This entry searches 11 crystals of space group P4mm for a maximum zone-centre phonon frequency without LO shift of 356.81 cm⁻¹ within 20.00 cm⁻¹, calculating one candidate at a time by PBEsol in the unnamed code. The following table collects the volumes per atom of the candidates, taken from earlier calculations.

| candidate | volume per atom (Å³) |
|---|---|
| HfTiCN | 10.8 |
| TiCuAgW | 14.9 |
| InNi2Bi | 17.3 |
| Mg2ZnHgSe4 | 21.3 |
| VCdO3 | 11.9 |
| TiTaRe2 | 15.4 |
| Th2SbIO2 | 21.4 |
| TiTaNb2 | 17.2 |
| Al3NiRhIr | 12.8 |
| Ta2Si3Ge | 14.8 |
| Al3AgPtRh | 14.4 |

Earlier results for crystals of space group P4mm show that those with a larger volume per atom mostly have a lower maximum zone-centre phonon frequency without LO shift, and I use this to guide the choice.

A first calculation, for InNi2Bi, gives a maximum zone-centre phonon frequency without LO shift of 211.72 cm⁻¹.

That is too low, so I turn to a crystal with a smaller volume per atom: Al3AgPtRh, whose volume per atom is 14.4 Å³. It gives 351.91 cm⁻¹.

With this result the crystal matches the target, and I stop.